For PbTiO3 (P4mm), we search for the biaxial strain in the (100) plane that gives a density of 8.21 g/cm³, with a tolerance of 0.02 g/cm³. The calculations use LDA in Quantum ESPRESSO. The available settings are 0, +1.2, +2.4 and +3.6 %. Nothing in between can be computed.

Starting at 0 %, we obtain 8.35 g/cm³. We know that stretching a crystal usually lowers its density. With the current value too high, that points towards +2.4 %, and the run there gives 8.10 g/cm³. The linear estimate from the last two runs is about +1.3 %. At +1.2 %, the nearest available setting, we get 8.22 g/cm³. This is within the tolerance of the target, so the search stops here.